This search goes through 11 crystals of space group C2 to find a maximum zone-centre phonon frequency without LO shift of 368.9 cm⁻¹ within 30.0 cm⁻¹. The calculations use PET-OMat-S in UPET, one candidate at a time. Earlier calculations provide the mean nearest-neighbour distance for every candidate. The following table collects these values.

| candidate | mean nearest-neighbour distance (Å) |
|---|---|
| Cd2Ge2AsP3 | 2.4310 |
| CdHg5Te6 | 2.7442 |
| YAlN2 | 1.9659 |
| In3Au7 | 2.8814 |
| Hf3Si3N8 | 1.8050 |
| In4NiAuSn4 | 2.7386 |
| NaGaP2S7 | 2.1783 |
| TaNbP2 | 2.5377 |
| Si3Ge3N8 | 1.7729 |
| Zr2Hf3Ti2Si5 | 2.7194 |
| Fe3Ni3C2 | 1.8939 |

Earlier results for crystals of space group C2 show that those with a larger mean nearest-neighbour distance mostly have a lower maximum zone-centre phonon frequency without LO shift. This guides the choice among the candidates.

Candidate 1 is Fe3Ni3C2. Its maximum zone-centre phonon frequency without LO shift is 635.0 cm⁻¹. Too high a result calls for a larger mean nearest-neighbour distance. The candidate NaGaP2S7, at 2.1783 Å, gives 573.3 cm⁻¹. The value lies above the target. The next choice is Cd2Ge2AsP3, with a larger mean nearest-neighbour distance of 2.4310 Å. It gives 354.6 cm⁻¹. This crystal meets the target within the tolerance. The search is complete.